We look among 11 crystals of three elements for one with a minimum direct gap of 1.60 eV, within 0.07 eV. The minimum direct gap is calculated for one candidate at a time, with r2SCAN in VASP. The mean atomic mass is known for every candidate. It is listed below.

```
candidate  structure  mean atomic mass (u)
NbAlO4          Cmmm                    31
CoAgO2          R-3m                    50
ScTlSe2         R-3m                   102
Ge2SnTe3          Cm                   108
K2CdCl4       I4/mmm                    47
Mg3ZnS4        Pm-3m                    33
Be2Cd3Te5        R3m                    99
TaNbO5          Immm                    51
CsK2Bi       Heusler                   105
Ce3HfO8       P4/mmm                    61
SnPb3Te4         R3m                   156
```

This trend holds for crystals of three elements in earlier results: a higher mean atomic mass mostly means a smaller minimum direct gap. It guides the next choice.

1. The first candidate is CoAgO2. Its minimum direct gap comes out at 0.71 eV.
2. Below the target, the search moves to a lower mean atomic mass and takes NbAlO4 (31 u). This gives 1.63 eV.

This is the crystal sought. In total, two runs were made.